I search for the pressure that gives WTeS (P-6m2) a lattice parameter a of 3.241 Å (tolerance 0.003 Å), calculating with LDA in VASP. Runs are possible at 0, 1.5, 3 and 6 GPa only, so I have to work with those points.

At 1.5 GPa the first run gives 3.280 Å. The value so far is too high. Since pressure usually shortens the lattice parameters, I moved to 3 GPa, which gives 3.266 Å. Taking the last two points as a straight line puts the target at roughly 5.7 GPa, so I go to 6 GPa, the nearest setting. It gives 3.240 Å. That is inside the tolerance, and I need no further runs.